Target for PtPb (NiAs type): a strain normal to the plane of -1.13 %, within 0.10 %. I vary the biaxial strain in the (10-10) plane and calculate each setting with PBE in VASP 6.6.1. The settings available to me are -1, -0.5, +0.5 and +1 %, and no others.

Starting point: -0.5 %, giving 0.59 %. A crystal that is stretched in a plane usually gets thinner across it. With the current value too high, that points me to +1 %, and the run there gives -1.20 %. Close enough to -1.13 %. I stop the search after two runs.